The in-plane stress of SrCu2O2 (I4_1/amd) should come to -1.25 GPa, within 0.30 GPa. I searched for the biaxial strain in the (110) plane that does this, using PBE+D4 in CP2K 2026.2. We can only run it at -2, -1, +1 and +2 %.

I began with a run at +1 %. It came out at 1.31 GPa. The value is too high. From physics, more stretching needs more tensile stress. So the next run uses -2 %. The result is -2.83 GPa.

A straight line through the last two runs reaches the target at about -0.9 %. The nearest available setting is -1 %. It gave -1.39 GPa. This lies within the tolerance of the target. The search took three runs.